Finding the share of Cu replaced by Mn that gives Cu3Sn (P6_3/mmc) the wanted lattice parameter c

This search looks for the share of Cu replaced by Mn at which the lattice parameter c of Cu3Sn (P6_3/mmc) hits 4.3600 Å to within 0.0030 Å, using PET-OMat-S as implemented in UPET. Only 0, 5.56, 8.33 and 16.67 % are available as settings for a run.

At 8.33 % the result is 4.3327 Å. Too low, but one point says nothing about the direction. A second run at 16.67 % gives 4.3608 Å. That is within the tolerance, so the search ends here. If we interpolate between the runs, the setting for exactly 4.3600 Å comes out near 16.43 %.